The lattice parameter c of CdHgTeS (R3m) is to be brought to 21.3297 Å, within 0.0090 Å, by choosing the pressure. Calculations use PBEsol in the unnamed plane-wave code. Only the settings 0, 0.5, 1 and 1.5 GPa are available for calculation.

The search starts at 0 GPa, which gives 21.4589 Å. The last result was too high. The relevant physical fact is that pressure usually shortens the lattice parameters. Accordingly, 1 GPa was chosen next. This run gave 21.3341 Å. The target is met within the tolerance. The search ends with this run.